At which strain along [0001] under uniaxial stress does AlGaIn2O6 (R3) have a density of 6.574 g/cm³? We accept a deviation of 0.006 g/cm³. The calculations use PBEsol in Quantum ESPRESSO. Pick the setting from this list: -1, 0, +1 and +2 %. Other values cannot be run.

We start at 0 %. The result is 6.613 g/cm³.

The value so far is too high. Since stretching a crystal usually lowers its density, we move to +1 %. It gives 6.573 g/cm³.

The result is within the tolerance. The search is done.

If we interpolate between the runs, we get exactly 6.574 g/cm³ at about +0.98 %.